### The pressure at which KAlTeS (Pmm2) reaches the wanted lattice parameter c

For KAlTeS (Pmm2), we want a lattice parameter c of 7.646 Å (within 0.009 Å) and ask which pressure gives it. Calculations with PBE+D4 in CP2K 2026.2 were used to find out. Our choice was restricted to the settings we could actually run, which were 0, 1.5, 3 and 4.5 GPa.

We started at 1.5 GPa and got 7.703 Å. So far the value is too high. We know that pressure usually shortens the lattice parameters, so the next step was 3 GPa, which gave 7.647 Å. That is within the tolerance, so the search stops here.